# Target shear modulus for AlH3 (R-3c): search over pressure

At which pressure does the shear modulus of AlH3 (R-3c) come to 54.5 GPa, within 0.6 GPa? Calculations with LDA in VASP are used to answer this. Calculations are available only at the following settings: 0, 1.5, 3, 4.5 and 6 GPa.

At 1.5 GPa, the first run yields 53.4 GPa.

Being too low, and with the direction not yet known from one run, the result calls for a second run at 0 GPa. This gives 50.0 GPa.

The last step went in the wrong direction, so the next run is at 3 GPa, on the other side. It gives 56.5 GPa.

Neither 1.5 GPa nor 3 GPa gives a result within the tolerance of the target value, although the target of 54.5 GPa lies between their results and no setting lies between them. The best available result is 53.4 GPa, at 1.5 GPa. By linear interpolation, the target would be reached near 2.0 GPa.